### Search for the share of Ti replaced by V that gives Ti2N (I4_1/amd) a target distance to the site's neighbours

The search concerns Ti2N (I4_1/amd): which share of Ti replaced by V gives a distance to the site's neighbours of 1.9944 Å, within 0.0008 Å? It is carried out with r2SCAN+D3(BJ)-ATM in the unnamed code. Runs are restricted to the settings 0, 5, 12.5 and 25 %.

A first run at 25 % gives 1.9922 Å.

An extreme setting was used first and produced a result below the target. Only one side of the range is left to search. 12.5 % gave 1.9943 Å. The target is reached within the tolerance, and the search is stopped.